The question for CoNi2RuSi8 (P2/m) is at which biaxial strain in the (001) plane its strain normal to the plane reaches 1.578 %, within 0.300 %. We are answering it with PET-OMat-S calculations in UPET 0.3.1. Only -2.4, -1.2, +1.2 and +2.4 % are open to us as settings for the runs.

At +1.2 %, the starting point, the result is -1.301 %. Our current value is too low, and a crystal that is stretched in a plane usually gets thinner across it. That tells us which side to search, so the next setting was -1.2 %, giving 1.595 %. This meets the target of 1.578 % within the tolerance, and the search is finished. Between the runs, the value would hit exactly 1.578 % at roughly -1.19 %, going by interpolation.